The aim is to find, among 8 films that contain chlorine, one with an ionisation energy of 5.596 eV, within 0.070 eV. Candidates are calculated one by one with LDA in CP2K 2026.2. The crystal structures were relaxed beforehand with r2SCAN. The band gap of every candidate is known from earlier calculations:

| candidate | crystal structure | film | band gap (eV) |
|---|---|---|---|
| Rb2CuBr2Cl2(001) | Cmce | 7.1 Å | 0.678 |
| Na3BrCl2(110) | I4/mmm | 11.4 Å | 4.483 |
| CsCrCl3(100) | C2/m | 12.4 Å | 0.181 |
| Mg2PCl(11-20) | P-6m2 | 9.0 Å | 1.411 |
| Cs2SnCl6(111) | Fm-3m | 11.9 Å | 2.628 |
| Si2Ge2Cl(0001) | – | 13 Å, H-capped, Cl at the surface | 0.485 |
| CsAgCl2(001) | Cmcm | 11.1 Å | 2.391 |
| CdHClO(11-20) | P6_3mc | 3.7 Å | 3.352 |

The choice draws on earlier results for films that contain chlorine: there, a larger band gap usually comes with a higher ionisation energy. Candidate one is CsCrCl3(100), at 3.311 eV. The value falls short of the target, which points to a larger band gap. Cs2SnCl6(111), with 2.628 eV, gives 6.911 eV. Drawing a straight line through the two latest points gives a band gap near 1.734 eV, so Mg2PCl(11-20) (1.411 eV) is next. It gives 5.223 eV. Too low, so the search moves to a larger band gap and takes CsAgCl2(001) (2.391 eV), which yields 5.643 eV. This is the crystal the search was looking for.